**A search among crystals that contain carbon for a prescribed effective electron mass**

The task is to identify which of 11 crystals that contain carbon has an effective electron mass of 0.475 mₑ, within 0.030 mₑ. The effective electron mass is calculated with PBE in the unnamed plane-wave code, one candidate at a time.

Values of the band gap from earlier calculations are listed below for all candidates.

```json
[
  {"candidate": "TiSi3C4", "structure": "P3m1", "band gap (eV)": 1.0},
  {"candidate": "Si3GeSn2C4", "structure": "P1", "band gap (eV)": 0.8},
  {"candidate": "Si5SnC6", "structure": "Pm", "band gap (eV)": 0.9},
  {"candidate": "Si4GeC3O16", "structure": "C2", "band gap (eV)": 5.1},
  {"candidate": "SiGe2Pb3C6", "structure": "P31m", "band gap (eV)": 0.3},
  {"candidate": "CsK3Pt2C4", "structure": "P3m1", "band gap (eV)": 1.0},
  {"candidate": "K4GeCS6", "structure": "P-62m", "band gap (eV)": 1.6},
  {"candidate": "SnC7", "structure": "P-43m", "band gap (eV)": 1.4},
  {"candidate": "Si2SnC", "structure": "Pmn2_1", "band gap (eV)": 0.3},
  {"candidate": "Cd2AgCCl", "structure": "Imma", "band gap (eV)": 1.0},
  {"candidate": "SnH5CI3N2", "structure": "Amm2", "band gap (eV)": 0.9}
]
```

Since earlier results for crystals that contain carbon show a larger effective electron mass mostly where the band gap is larger, the candidates are chosen with this in view.

The first candidate is Si4GeC3O16, with a calculated effective electron mass of 0.786 mₑ.

The value is above the target. A smaller band gap is therefore sought, and K4GeCS6 (1.6 eV) is calculated next, giving 1.136 mₑ.

With K4GeCS6, the result moves in the opposite direction to that suggested by the rule of thumb. The band gap is clearly not all that counts, and the search continues with the remaining candidates. As the result exceeds the target, the next candidate should have a smaller band gap. Si2SnC, at 0.3 eV, is chosen and yields 0.318 mₑ.

This is too low, so a crystal with a larger band gap is taken next. The choice is Si5SnC6, with a band gap of 0.9 eV, and it gives 0.300 mₑ.

The value obtained for Si5SnC6 runs counter to the rule of thumb and lies further from the target. Other influences besides the band gap are thus at work, and the search goes on. Since the result is too low, the search moves to a larger band gap. The candidate SnC7, whose band gap is 1.4 eV, gives 0.484 mₑ.

It is thus the crystal that was sought, and the search ends here.